Using UPET with PET-OMat-S, I determine which of 9 crystals of space group Cm has a bulk modulus of 74.0 GPa, to within 4.0 GPa, by calculating one candidate after another.

For each candidate the mean nearest-neighbour distance is available from earlier calculations and is listed here.

| candidate | mean nearest-neighbour distance (Å) |
|---|---|
| KBaAl2Au2 | 2.84 |
| AlGaInP3 | 2.41 |
| Mg3Sn2PbSe3S3 | 2.76 |
| ZrHf2Ti2N5 | 2.18 |
| Si7Ge3C2 | 2.11 |
| Al6SbN5 | 1.96 |
| ScAl3In2N6 | 1.98 |
| Zn2Cd6Se5S3 | 2.54 |
| Mn2ZnCd3O6 | 2.09 |

Guide for the search: among crystals of space group Cm, earlier results show that a larger mean nearest-neighbour distance mostly comes with a lower bulk modulus. The first candidate is Zn2Cd6Se5S3, which gives 50.0 GPa. The value is below the target. I move to AlGaInP3, whose mean nearest-neighbour distance is smaller (2.41 Å), and obtain 72.0 GPa. That matches the target of 74.0 GPa within the tolerance, and I stop after two runs.